Searching crystals that contain gallium for a target minimum direct gap

I searched 14 crystals that contain gallium for a minimum direct gap of 5.568 eV, allowing 0.200 eV either way, calculating one candidate at a time with HISS in the unnamed code. Before these calculations, the crystal structures were relaxed with HSE06.

Here are the candidates with their mean atomic mass, which I had before the search.

| candidate | structure | mean atomic mass (u) |
|---|---|---|
| Ba2Al3GaO8 | P3 | 40 |
| AlGa4P4N | R3m | 44 |
| Ba2GaIn3O8 | P3 | 58 |
| Ga2GeTe | I-42d | 85 |
| GaBiO3 | Pcca | 65 |
| AgGaS2 | P3m1 | 60 |
| Zn2GaNO2 | Cmc2_1 | 41 |
| Al2Ga3SbP4 | R3m | 51 |
| Ga2O3 | Pbcn | 37 |
| SrAlGaSe4 | P4/nbm | 71 |
| GaAg2BS4 | I-4 | 53 |
| Ba2Sc3GaO8 | P3 | 43 |
| RbGaSbH | P3m1 | 69 |
| Ga2In2Te5S | Cm | 104 |

Among crystals that contain gallium, the earlier calculations mostly pair a higher mean atomic mass with a smaller minimum direct gap. I applied this rule only to crystals that contain gallium when choosing the next candidate.

For the first candidate, GaAg2BS4, I obtained 3.510 eV.

Too low. I picked Ga2O3 next, with a lower mean atomic mass of 37 u, and obtained 5.623 eV.

This crystal is the one I was looking for, so the search ends here.